**Maximum zone-centre phonon frequency without LO shift across crystals that contain titanium: locating a match**

Task: among 12 crystals that contain titanium, find one with a maximum zone-centre phonon frequency without LO shift of 294.6 cm⁻¹, within 20.0 cm⁻¹. The maximum zone-centre phonon frequency without LO shift is calculated one candidate at a time with MACE-MPA-0 in MACE. Candidates with their known mean atomic mass:

```json
[
  {"candidate": "Ti3V2CN4", "structure": "R-3m", "mean atomic mass (u)": 31},
  {"candidate": "TiAlCoAg", "structure": "P4mm", "mean atomic mass (u)": 60},
  {"candidate": "Ti2MoSi4Ge2", "structure": "C222", "mean atomic mass (u)": 50},
  {"candidate": "TiVN", "structure": "P4/nmm", "mean atomic mass (u)": 38},
  {"candidate": "TiAlCN", "structure": "R3m", "mean atomic mass (u)": 25},
  {"candidate": "Ti4Al2CO", "structure": "P-3m1", "mean atomic mass (u)": 34},
  {"candidate": "Ba2SrTi3O9", "structure": "Pmm2", "mean atomic mass (u)": 43},
  {"candidate": "Zr2Hf3TiN6", "structure": "C2/m", "mean atomic mass (u)": 71},
  {"candidate": "Ti2InCu", "structure": "I4/mmm", "mean atomic mass (u)": 69},
  {"candidate": "ZrTiNbN3", "structure": "Imm2", "mean atomic mass (u)": 46},
  {"candidate": "Ti2TaNbC4", "structure": "P4/mmm", "mean atomic mass (u)": 52},
  {"candidate": "TiGa2Ag", "structure": "P3m1", "mean atomic mass (u)": 74}
]
```

In earlier results on crystals that contain titanium, mean atomic masses and maximum zone-centre phonon frequencies without LO shift mostly move in opposite directions: a higher mean atomic mass, a lower maximum zone-centre phonon frequency without LO shift. That guides the choice. First up: Ti2MoSi4Ge2. Result: 370.5 cm⁻¹. The last result is above the target, so the search moves to a higher mean atomic mass. TiAlCoAg, with 60 u, gives 291.0 cm⁻¹. Done in two runs: this crystal is the one that was looked for.